The search covers 10 crystals of space group I-4 and looks for a minimum direct gap of 9.127 eV ± 0.200 eV. Each candidate gets its own G0W0@PBEsol calculation in VASP 6.6.1. The geometries are those relaxed beforehand with PBEsol. The mean atomic mass of every candidate is already known:

```
candidate,mean atomic mass (u)
LiSiBSe4,51.7
ZrHfGe2O8,45.2
LiSiBO4,15.7
Zr2HfTiO8,44.7
BaSrHfTiO6,54.7
BeSO4,17.5
AlPO4,20.3
BAsO4,25.0
CdSO4,34.7
ZrHfTi2O8,41.1
```

Earlier results on crystals of space group I-4 guide the selection. Where the mean atomic mass is higher, the minimum direct gap is mostly smaller.

The first calculation treats BeSO4 and yields 10.527 eV. The value is too high. Next comes BAsO4, with a higher mean atomic mass of 25.0 u, and it gives 7.790 eV. By a straight line through the last two results, the target lies near a mean atomic mass of 21.3 u. Closest among those left is AlPO4 with 20.3 u, and it gives 9.024 eV. The value falls within the tolerance, which makes this the crystal the search looks for.